r2SCAN calculations in the unnamed plane-wave code are used to identify, among 11 films with (001) faces that contain oxygen, a crystal whose ionisation energy equals 5.0 eV within 0.2 eV. One candidate is calculated at a time.

Below, the candidates are given with the mean nearest-neighbour distance known from earlier calculations.

| candidate | crystal structure | film | mean nearest-neighbour distance (Å) |
|---|---|---|---|
| SrCoGe2O6(001) | C2/c | 5.3 Å | 1.824 |
| CuPbAsO4(001) | P-1 | 15.0 Å | 1.819 |
| CaSO4(001) | Cmcm | 10.5 Å | 1.618 |
| Mg3Zn2O5(001) | Immm | 15.1 Å | 2.068 |
| GaInO3(001) | C2/m | 17.7 Å | 1.892 |
| Sr3SiO(001) | Pnma | 14.1 Å | 2.645 |
| LuGaO3(001) | C2/m | 11.9 Å | 1.896 |
| ZnGeO3(001) | Pnma | 5.0 Å | 1.852 |
| In2WO6(001) | P4_2/mnm | 14.5 Å | 1.964 |
| Mg4VO5(001) | I4/m | 6.4 Å | 2.089 |
| ZnMoO4(001) | P2/c | 4.9 Å | 1.788 |

Earlier results for films with (001) faces that contain oxygen show that a larger mean nearest-neighbour distance mostly goes with a lower ionisation energy, and this trend is used to guide the choice of candidates.

The search begins with ZnGeO3(001), for which an ionisation energy of 6.9 eV is calculated. A larger mean nearest-neighbour distance is sought next because the value is too high, and Mg4VO5(001), with a mean nearest-neighbour distance of 2.089 Å, gives 1.9 eV. From a straight line through the two most recent results, a mean nearest-neighbour distance of about 1.942 Å is expected to meet the target. In2WO6(001) (1.964 Å) comes closest among those left and gives 5.0 eV. This result is within the tolerance, so this crystal was identified as the one sought.